**Controlling the volume per atom of Sn (I4_1/amd) by uniaxial strain along y**

The question is at which uniaxial strain along y the volume per atom of Sn (I4_1/amd) reaches 28.30 Å³, within 0.04 Å³. Calculations with PBE in the unnamed code answer it. Calculations are available only at -2.88, -0.83, -0.5 and 0 %, so the answer must be chosen from these settings.

Starting at −2.88 % gives 27.62 Å³. The value so far is too low. Since stretching a crystal usually gives it more volume, the next run uses −0.5 %, which gives 28.30 Å³. With this result inside the tolerance, the search stops.